Goal: find one of 10 crystals that contain cadmium with a Grüneisen parameter of 0.44, within 0.08. Candidates are calculated one by one with PBEsol in VASP. Below is the shear modulus for each candidate. These values come from earlier calculations.

```
candidate  structure  shear modulus (GPa)
Mg3CdO4        Pm-3m                90.04
MgCd3Te4       P-43m                13.17
Ca2CdPd2        Immm                26.62
MgCdAg2      Heusler                24.66
ZnCd2HgS4      P-4m2                19.80
ZnCdTeSe        Pmm2                18.97
Y2CdHg        P4/mmm                27.90
Cd3HgS4           Cm                16.74
Zn3CdSe4       P-43m                23.75
CdPt         WC type                51.56
```

Among crystals that contain cadmium, a higher shear modulus mostly goes with a larger Grüneisen parameter. Earlier results show this, and the search uses it.

We start with CdPt. It gives 2.75.

This is too high. So a crystal with a lower shear modulus is next: MgCd3Te4, with 13.17 GPa. It gives 0.48.

This crystal meets the target of 0.44. The search ends here.